We want the lattice parameter c of ZrTaNb4N6 (C2/m) to be 5.4199 Å, within 0.0020 Å, and vary the pressure to get there. The calculations use r2SCAN in VASP. Possible runs are restricted to the settings 0, 2.5, 5 and 7.5 GPa.

A first calculation at 0 GPa gives 5.4345 Å.
The value so far is too high. Since pressure usually shortens the lattice parameters, the next setting should lie on the side that corrects this, so the next run uses 5 GPa. It gives 5.4063 Å.
A straight line through the last two runs reaches the target at about 2.6 GPa. The nearest available setting is 2.5 GPa, which gives 5.4201 Å.
That is close enough to the target 5.4199 Å, and the search ends after three runs.